The aim is to find, among 15 crystals of the Cu3Au type, a crystal with a bulk modulus of 230.0 GPa, to within 9.0 GPa. Each candidate is calculated in turn with r2SCAN in the unnamed code. For each candidate, the volume per atom is already known from earlier calculations:

| candidate | volume per atom (Å³) |
|---|---|
| ZrRu3 | 15.231 |
| ThPt3 | 18.747 |
| Cu3Au | 13.010 |
| Cd3Ni | 17.537 |
| ZnPt3 | 14.779 |
| TaPt3 | 15.653 |
| ZrAl3 | 17.040 |
| AuPd3 | 15.549 |
| AuSn3 | 24.405 |
| Rh3Ru | 13.655 |
| CoPt3 | 14.493 |
| Ti3Zn | 16.012 |
| ScIn3 | 22.659 |
| CuAg3 | 15.886 |
| ScAl3 | 17.045 |

For crystals of the Cu3Au type, earlier results show volume per atom and bulk modulus mostly moving in opposite directions: a larger volume per atom usually means a lower bulk modulus. I pick candidates accordingly.

Starting with Rh3Ru, I obtain 296.8 GPa.

Above the target, so the next candidate should have a larger volume per atom. Ti3Zn, at 16.012 Å³, gives 116.0 GPa.

A linear estimate places the target at about 14.526 Å³ in volume per atom. Among the remaining crystals, CoPt3 (14.493 Å³) is nearest. Its result is 243.9 GPa.

A straight line through the last two results puts the target at a volume per atom of about 14.658 Å³. Of those left, ZnPt3 comes nearest (14.779 Å³), and it gives 235.2 GPa.

This is the crystal I was looking for, so the search ends here.